The strain along [010] under uniaxial stress at which the band gap of ZnSnO3 (C2/m) reaches 0.74 eV, within 0.01 eV, is sought by calculations with PBEsol in GPAW. No settings other than -2, -1, 0, +1 and +2 % were considered in the runs.

A first run at 0 % gives 0.76 eV.

This is too high, and the direction of the required change is not known from one run, so a second run is made at +2 %. It gives 0.72 eV.

From the last two runs, a straight line suggests about +1.0 %. The closest setting available is +1 %, which yields 0.74 eV.

The target is thus met within the tolerance after three runs.